Target: a band gap of 2.33 eV, within 0.10 eV, among 11 crystals that contain arsenic. Each candidate is calculated in turn with GLLB-SC in GPAW. A separate PBEsol relaxation preceded these calculations. The mean atomic mass of each candidate is already known and is listed below.

<table>
<tr><th>candidate</th><th>mean atomic mass (u)</th></tr>
<tr><td>Li6NbAsO8 (P2)</td><td>21.1</td></tr>
<tr><td>Mg3As2 (P-3m1)</td><td>44.6</td></tr>
<tr><td>Al8AsP7 (Cm)</td><td>31.7</td></tr>
<tr><td>Al4As3P (Cm)</td><td>45.5</td></tr>
<tr><td>Al4GaInAs6 (P3m1)</td><td>61.8</td></tr>
<tr><td>FePdAs2Se2 (P2_1)</td><td>78.3</td></tr>
<tr><td>CaCdAsI (Pmm2)</td><td>88.6</td></tr>
<tr><td>BeSiAs2 (I-42d)</td><td>46.7</td></tr>
<tr><td>Al2SbAs (P3m1)</td><td>62.7</td></tr>
<tr><td>Ga4SbAsP2 (Cm)</td><td>67.2</td></tr>
<tr><td>Ga5AsP4 (Cm)</td><td>54.7</td></tr>
</table>

Previous results for crystals that contain arsenic indicate that a higher mean atomic mass mostly comes with a smaller band gap. Candidates were chosen with this in mind. The first candidate is Al2SbAs, with a band gap of 1.09 eV. Too low. Next comes Al4As3P, whose mean atomic mass is lower (45.5 u). Result: 2.92 eV. A straight line through the last two points meets the target at a mean atomic mass of about 51.0 u. Ga5AsP4 is taken as nearest, at 54.7 u, and gives 2.36 eV. The target of 2.33 eV is met by this crystal. The search is complete after three runs.